### Biaxial strain in the (0001) plane as a means to set the density of Be3CS (P3m1)

At which biaxial strain in the (0001) plane does the density of Be3CS (P3m1) come to 2.55 g/cm³, within 0.01 g/cm³? This is answered with PBE+D3(BJ) in VASP. The available runs are limited to -3.6, -2.4, -1.2 and 0 %.

At -1.2 %, the first run gives 2.39 g/cm³. So far the value is too low. It is known that stretching a crystal usually lowers its density. The search therefore moves to -2.4 %, which gives 2.46 g/cm³. A straight line through the last two runs reaches the target at about -3.9 %. The nearest setting available is -3.6 %. It gives 2.55 g/cm³. The result is close enough to the target. The search took three runs.